The task is to find, among 11 crystals of three elements, one with a Debye temperature within 20.00 K of 608.17 K. Each candidate requires a separate PBE calculation in the unnamed plane-wave code. Known volume per atom of the candidates (earlier calculations):

| candidate | structure | volume per atom (Å³) |
|---|---|---|
| Sn4Se5S3 | Cm | 26.77 |
| SrTiO3 | I4/mcm | 12.18 |
| CdHg2Se3 | P3m1 | 30.36 |
| AlGa3O6 | R3 | 9.72 |
| MgMnO3 | R-3 | 9.92 |
| CrHO2 | Pnma | 8.30 |
| TaPO5 | P4/nmm | 12.29 |
| Rb2TaCl6 | Fm-3m | 30.47 |
| ScInN2 | Imma | 12.28 |
| YAlIn2 | P4/mmm | 23.25 |
| ZnSn3Te4 | Pm-3m | 30.78 |

For crystals of three elements, earlier results indicate that the Debye temperature is mostly lower where the volume per atom is larger. The search uses this as a guide.

Starting with Sn4Se5S3, the calculated Debye temperature is 226.39 K.

The value is below the target, which calls for a smaller volume per atom. SrTiO3, at 12.18 Å³, gives 603.52 K.

This is the crystal sought. The search is complete after two runs.